### Finding a chosen minimum direct gap in one of the crystals of two elements

Which of 10 crystals of two elements has a minimum direct gap of 0.685 eV, within 0.050 eV? The minimum direct gap is calculated for one candidate at a time, with RPBE in GPAW. Before these calculations, the geometries were relaxed with LDA.

Already available for all candidates: the mean atomic mass.

| candidate | structure | mean atomic mass (u) |
|---|---|---|
| Si11Sn | R3 | 35.64 |
| Ta2O5 | Cmmm | 63.13 |
| MoO3 | Pna2_1 | 35.99 |
| K3P | P6_3/mmc | 37.07 |
| Ga2Te3 | Cc | 104.45 |
| SiC | R-3m | 20.05 |
| TiO2 | P4_2/mnm | 26.62 |
| PbTe | rock salt | 167.40 |
| WO3 | P-42_1m | 57.96 |
| K3Bi | P6_3/mmc | 81.57 |

Guide for this search: among crystals of two elements, those with a higher mean atomic mass mostly have a smaller minimum direct gap. This comes from earlier results.

Candidate 1 is TiO2. The calculated minimum direct gap is 1.979 eV. That is too high. Next comes a crystal with a higher mean atomic mass: Ga2Te3, at 104.45 u. It gives 0.669 eV. This crystal fits. The search is complete after two runs.